### Which pressure sets the lattice parameter c of TiAl6Ni (C2/m) to a given value

Target: lattice parameter c of TiAl6Ni (C2/m) equal to 7.096 Å within 0.002 Å, varying pressure. Method LDA, code CP2K 2026.2. Only 0, 2.5, 5 and 10 GPa can be run, and nothing in between.

A first run at 0 GPa yields 7.112 Å. The value so far is too high. Since pressure usually shortens the lattice parameters, the next setting to try is 5 GPa, which gives 7.083 Å. From a linear estimate the target lies at about 2.8 GPa, so next is 2.5 GPa, the closest available. It gives 7.096 Å. That is close enough to 7.096 Å to be within the tolerance, so no further runs are needed.